### A search for a wanted density among crystals of space group I-4m2

We search 16 crystals of space group I-4m2 for one with a density of 4.97 g/cm³. A deviation of up to 0.10 g/cm³ is accepted. Each candidate is calculated in turn with PBEsol in GPAW. The mean atomic mass of all candidates is already available. It is listed below.

\begin{tabular}{lr}
\hline
candidate & mean atomic mass (u) \\
\hline
GaInGeTe4 & 109.65 \\
NbInGe2O8 & 40.08 \\
HfSeSN2 & 63.51 \\
HfCoPtSi2 & 97.73 \\
TiSeSN2 & 37.38 \\
CaCoNiP2 & 43.93 \\
ZrSi2Ge3 & 60.88 \\
ZrMnC & 52.72 \\
ZrSeSN2 & 46.05 \\
MgCdGe & 69.78 \\
MgHg2SeS2 & 94.76 \\
SrZnCuGe2 & 72.36 \\
TiSnO4 & 38.43 \\
GeBiSbTe4 & 130.54 \\
CaNiAuP2 & 71.54 \\
Si2Sn & 58.29 \\
\hline
\end{tabular}

Within crystals of space group I-4m2, crystals with a higher mean atomic mass mostly show a higher density. This comes from earlier results. It guides which candidate we try.

The first candidate is GaInGeTe4. Its density comes out at 6.47 g/cm³.

The value lies above the target. So the next candidate should have a lower mean atomic mass. We take HfCoPtSi2, whose mean atomic mass is 97.73 u. The result is 11.31 g/cm³.

The value for HfCoPtSi2 went away from the target. This contradicts the rule of thumb. The mean atomic mass is only part of the picture. The search goes on from here. Since the result is too high, the next candidate has a lower mean atomic mass. It is TiSeSN2, whose mean atomic mass is 37.38 u. The calculation gives 4.41 g/cm³.

Drawing a straight line through the two latest results gives a mean atomic mass of about 42.28 u. The nearest candidate left is CaCoNiP2, with a mean atomic mass of 43.93 u. Its result is 5.29 g/cm³.

The last two results define a straight line. That line reaches the target at a mean atomic mass of about 41.55 u. Of the candidates left, NbInGe2O8 is nearest (40.08 u). It yields 5.79 g/cm³.

With NbInGe2O8, the value moved the wrong way. The rule of thumb does not hold here. The mean atomic mass alone does not decide the result. We continue. Since the result is too high, the next candidate has a lower mean atomic mass. It is TiSnO4, whose mean atomic mass is 38.43 u. The calculation gives 5.04 g/cm³.

The result lies within the tolerance. So this is the crystal sought.